The pressure is to be found at which H2SeC4N (P2_1/c) has a maximum zone-centre phonon frequency without LO shift of 3132 cm⁻¹, within 1 cm⁻¹. Calculations are done with rVV10 in the unnamed plane-wave code. Only the settings 0, 0.5, 1 and 1.5 GPa can be used for runs.

A first run at 0 GPa gives 3126 cm⁻¹. The result from the first run, made at one end of the settings, is too low. The search is thus confined to one side, and 0.5 GPa follows. The value obtained is 3129 cm⁻¹. A linear estimate from the last two runs puts the target near 1.00 GPa. The closest setting available is 1 GPa, which gives 3132 cm⁻¹. The target is reached within the tolerance, and the search is stopped.